Cu3AgO2 (R-3m): which pressure gives a band gap of 0.717 eV, to within 0.006 eV? Calculations with vdW-DF-cx in SIESTA should answer this. Possible settings for the runs: 0, 4, 8 and 16 GPa only.

At 4 GPa the result is 0.687 eV.

The value is too low, but a single run gives no direction. Tried 0 GPa next and got 0.645 eV.

The last two runs, joined by a straight line, meet the target at roughly 6.9 GPa. Using 8 GPa, the nearest available, gives 0.721 eV.

That meets the target of 0.717 eV within tolerance. No further runs needed.